Worked example: searching crystals of space group Ima2 for a target transverse speed of sound

The task: among 11 crystals of space group Ima2, find one with a transverse speed of sound of 3.52 km/s, give or take 0.06 km/s. Each candidate is calculated separately with PET-OMat-S, using UPET.

From earlier calculations we already know the mean nearest-neighbour distance of every candidate:

| candidate | mean nearest-neighbour distance (Å) |
|---|---|
| FeNiB | 2.14 |
| FeCoB | 2.13 |
| NbCoMo | 2.53 |
| HfWSi | 2.61 |
| InCuSe2 | 2.48 |
| CoSnPb | 2.78 |
| K2NaAlAsP | 2.83 |
| InBAsP | 2.21 |
| HfNbSi | 2.67 |
| AlGaBiP | 2.50 |
| HfMoSi | 2.62 |

For crystals of space group Ima2, earlier results show the mean nearest-neighbour distance and the transverse speed of sound mostly moving in opposite directions, so a larger mean nearest-neighbour distance suggests a lower transverse speed of sound. That guides our choice.

First up is FeCoB, with a result of 3.96 km/s. Since the result exceeds the target, the next candidate has a larger mean nearest-neighbour distance. This is FeNiB (2.14 Å), which gives 3.50 km/s. This crystal fits the target, and the search is done.